Strain normal to the plane of ZrHfC2 (R-3m) as a function of biaxial strain in the (0001) plane

The aim is to set the biaxial strain in the (0001) plane so that ZrHfC2 (R-3m) reaches a strain normal to the plane of 0.589 %, to within 0.100 %. Calculations with PET-MAD-S 1.6 in UPET 0.3.1 are used for this. We can only run the calculations at -2, -1, +1 and +2 %.

A first calculation at +1 % gives −0.536 %. The result so far is too low. Physics gives a guide here: a crystal that is stretched in a plane usually gets thinner across it. Following it, we choose −1 % and obtain 0.535 %. That is close enough to 0.589 %. The search stops after two runs.